For C (diamond), the biaxial strain in the (001) plane giving a density of 3.64 g/cm³, to within 0.01 g/cm³, was sought through a series of calculations with r2SCAN in the unnamed code. At no setting other than -1.5, -1, -0.5 and 0 % was a run possible.

The first run, at 0 %, gave 3.54 g/cm³. −1 % was tried next and gave 3.60 g/cm³. It had been chosen because the value was too low and because stretching a crystal usually lowers its density. A straight line through the last two runs reached the target at about −1.67 %. The nearest available setting, −1.5 %, gave 3.63 g/cm³. With this value inside the tolerance, the search was complete after three runs.